# Finding the biaxial strain in the (010) plane that gives SiGe8SnC2 (Cm) a wanted strain normal to the plane

Here we search for the biaxial strain in the (010) plane that gives SiGe8SnC2 (Cm) a strain normal to the plane of -1.5 %, within 0.2 %, using GFN1-xTB in tblite. Only the settings -1.6, -0.8, +0.8 and +1.6 % are available for runs.

We start at -1.6 % and get 1.8 %. Because a crystal that is stretched in a plane usually gets thinner across it, a value that is too high points to -0.8 %. That run gives 0.9 %.

Draw a straight line through the last two results: it hits the target near +1.33 %. The nearest setting we can use is +1.6 %, and it gives -2.2 %. A straight line through the last two runs reaches the target at about +1.06 %. The nearest available setting is +0.8 %, which gives -1.0 %. Here the search ends without a match. The results for +0.8 % and +1.6 % bracket -1.5 %, but neither is close enough. The best available is +0.8 %, giving -1.0 %. Straight-line interpolation puts the target at about +1.13 %.